Which of 11 crystals of space group Imm2 has a longitudinal speed of sound of 6.5 km/s, within 0.2 km/s? We calculate the longitudinal speed of sound with PBEsol in VASP, one candidate at a time. The table below lists the volume per atom for every candidate, taken from earlier calculations.

```
candidate  volume per atom (Å³)
GaIn2P3                    23.5
Cd3SeS2                    25.9
AlNiCu                     11.7
Al2BAsP2                   18.1
In3Sb2P                    31.3
MgHg2S3                    24.4
ZnCd2Te3                   32.0
SiSnC2O8                   11.5
Al4GaP5                    20.4
AlCuPt                     13.4
Si3C                       14.7
```

The choice of the next candidate follows a trend seen in earlier results for crystals of space group Imm2: a larger volume per atom mostly comes with a lower longitudinal speed of sound.

A first calculation, for MgHg2S3, returns 3.7 km/s. We are below the target and move to AlCuPt, whose volume per atom of 13.4 Å³ is smaller. This gives 4.8 km/s. The value lies below the target. We therefore choose SiSnC2O8, with a smaller volume per atom of 11.5 Å³, and obtain 6.4 km/s. Here the result agrees with the target of 6.5 km/s, which identifies this crystal as the one sought.